Out of 11 crystals that contain iodine, which has a minimum direct gap of 1.34 eV, within 0.09 eV? I computed candidates one after another with AM05 in VASP. The crystal structures used here were relaxed with PBEsol first. Known mean atomic mass of each candidate:

```
candidate                  mean atomic mass (u)
PbIF (P4/nmm)                            117.70
TlPbI2Br (Pmmm)                          149.06
Tl3IBr2 (P-6m2)                          149.97
CsPbI3 (cubic perovskite)                144.16
Sr2IN (R-3m)                              79.04
CaH12I2O6 (P321)                          19.14
TlPbI2Br (P2_1/m)                        149.06
CsPbI3 (Amm2)                            144.16
TlPbI2Br (P4/mmm)                        149.06
CsRbIBr (P4/mmm)                         106.30
CsPbI3 (Pnma)                            144.16
```

The choice uses a trend from earlier results for crystals that contain iodine: where the mean atomic mass is higher, the minimum direct gap is mostly smaller.

I started with CsPbI3 (Pnma). Its minimum direct gap comes out as 2.50 eV. Since the value is too high, the next candidate is TlPbI2Br (Pmmm), whose mean atomic mass is higher (149.06 u). Result: 1.31 eV. So this one matches 1.34 eV, and the search ends here.